### Finding the strain along a shortest lattice vector under uniaxial stress that gives V2O5 (single layer) a chosen minimum direct gap

For V2O5 (single layer), the question is at which strain along a shortest lattice vector under uniaxial stress the minimum direct gap reaches 2.26 eV, within 0.01 eV. Calculations with PBE in GPAW answer it one run at a time. Only the following settings can be computed: -1.5, 0, +1.5 and +3 %.

The first run, at 0 %, gives 2.24 eV. Since the result lies below the target and one run says nothing about the trend, a second run follows at +3 %. The result is 2.19 eV.

Drawing a straight line through the two most recent results points to about -1.2 %. We take the closest setting, -1.5 %, and get 2.29 eV. The search ends without a match. Between -1.5 % and 0 %, which sit next to each other among the available settings, the result passes through 2.26 eV, but neither run lands close enough. Of the two, 0 % comes nearest, at 2.24 eV. Interpolating in a straight line suggests the target would be reached at about -0.6 %.